Search over the share of Te replaced by Se for a specified mean nearest-neighbour distance in Cd3HgTe3S (R3m)

For Cd3HgTe3S (R3m), we look for the share of Te replaced by Se giving a mean nearest-neighbour distance of 2.654 Å, accepting results within 0.004 Å. The calculations use Stillinger-Weber in LAMMPS. Only the settings 0, 33.3, 66.7 and 100 % are available for runs in this workflow.

We start at 33.3 %, which gives 2.629 Å. This is too low, and one run does not show which way to go, so a second run is made at 66.7 %. It gives 2.603 Å.

A linear estimate from the last two results puts the target at roughly 1 %, so the next run is at 0 %. It gives 2.656 Å. This meets the target of 2.654 Å within the tolerance, which concludes the search.

For reference, the runs are tabulated below in the sequence in which they were made.

```json
[
  {"share replaced (%)": 33.3, "mean nearest-neighbour distance (Å)": 2.629},
  {"share replaced (%)": 66.7, "mean nearest-neighbour distance (Å)": 2.603},
  {"share replaced (%)": 0, "mean nearest-neighbour distance (Å)": 2.656}
]
```